Target: a density of 4.433 g/cm³ for In6AsP5 (R3), within 0.100 g/cm³. I vary the share of In replaced by Al and calculate with PBE, using VASP. Runs are possible at 0, 16.7, 50, 83.3 and 100 % only.

I begin with 50 % and get 3.799 g/cm³. That is below the target. I cannot yet tell the direction, so I run 100 % as well. Result: 2.547 g/cm³. A linear estimate gives about 25 %. I take 16.7 %, the nearest setting, and get 4.446 g/cm³. That is within the tolerance, so I stop here.